### Si2GeN4 (Cc): finding the biaxial strain in the (001) plane that gives the wanted in-plane stress

The task is to find the biaxial strain in the (001) plane that brings the in-plane stress of Si2GeN4 (Cc) to 9.51 GPa, within 1.00 GPa. Calculations with PET-OMAD-S in UPET answer it. We restrict the search to -2, -1, +1 and +2 %, since the setup allows runs at these settings only.

At −1 %, the first calculation yields −5.13 GPa. The result so far is too low. Since more stretching needs more tensile stress, the search moves to +1 %, which gives 4.66 GPa.

A linear estimate from the last two runs puts the target near +2.0 %. We run the nearest available setting, +2 %, and get 9.01 GPa. This is within the tolerance, so the search ends.

For reference, the table below gives each run described so far, in the order of execution.

```
strain (%)	in-plane stress (GPa)
-1	-5.13
1	4.66
2	9.01
```